The task is to find the biaxial strain in the (100) plane at which MgZn2O3 (I-4m2) has a minimum direct gap of 1.363 eV, to within 0.002 eV. The calculations use LDA in CP2K. For this question, results exist at -1, 0, +1 and +2 % only.

We begin at 0 %, where the calculation gives 1.359 eV. That lies too low. To learn which way the value moves, a second run is made at +1 %. It gives 1.291 eV. The last step went the wrong way, so the next run is on the other side, at -1 %. It gives 1.364 eV. That result is close enough to the target of 1.363 eV, and no further runs are needed.